## Picking a crystal by formation energy among crystals of space group Cm

The goal is a formation energy of −0.2328 eV/atom, within 0.0400 eV/atom. There are 13 crystals of space group Cm to choose from, and each is calculated with PBEsol+D3(BJ) in SIESTA only when needed.

For each candidate, the mean nearest-neighbour distance was obtained in earlier calculations. The values are collected here.

| candidate | mean nearest-neighbour distance (Å) |
|---|---|
| Al2InN3 | 1.926 |
| Bi4AsTe2Se2Br | 2.931 |
| Ga2SeS | 2.376 |
| GaInH6N2F6 | 1.478 |
| Bi4AsTeSe3Br | 2.916 |
| Al3In2Sb2As3 | 2.531 |
| GaIn4Sb3As2 | 2.618 |
| Mg6Cd2SeS7 | 2.456 |
| SnSeS | 2.627 |
| Al4InSb2As3 | 2.506 |
| Al5Sb2As3 | 2.493 |
| Al2SeS | 2.355 |
| In2SeS | 2.564 |

In earlier results for crystals of space group Cm, crystals with a larger mean nearest-neighbour distance mostly show a higher formation energy. That is the rule used here to select candidates. First, GaIn4Sb3As2 is calculated, giving −0.0648 eV/atom. That is too high, so the next candidate should have a smaller mean nearest-neighbour distance: Al5Sb2As3, with 2.493 Å. It gives −0.2246 eV/atom. Here the search ends, since this is the crystal we wanted.